**Screening crystals of space group P3m1 that contain oxygen for a chosen band gap**

With LDA in CP2K, the band gap of 11 crystals of space group P3m1 that contain oxygen is calculated in turn to find one within 0.20 eV of 2.16 eV. The formation energy of the candidates, taken from earlier calculations, is listed below.

| candidate | formation energy (eV/atom) |
|---|---|
| LaYO3 | -3.7449 |
| LaAlO3 | -3.0038 |
| MgSnO2 | -1.7928 |
| Si3GeO8 | -2.6452 |
| Zn5CdS2O4 | -1.2022 |
| ScInO3 | -2.7586 |
| Si3CO8 | -2.3665 |
| LaScO3 | -3.6324 |
| MgZn2CdO4 | -1.7497 |
| Zn5CdS5O | -0.9142 |
| Zn5CdS3O3 | -1.1023 |

In earlier results for crystals of space group P3m1 that contain oxygen, formation energy and band gap mostly move in opposite directions, a higher formation energy coming with lower values of band gap. The next candidate is chosen accordingly.

The first result, for LaAlO3, is 2.42 eV. The value is too high, so ScInO3 is tried next for its higher formation energy of -2.7586 eV/atom. It gives 2.23 eV. This crystal is the one looked for, found after two runs.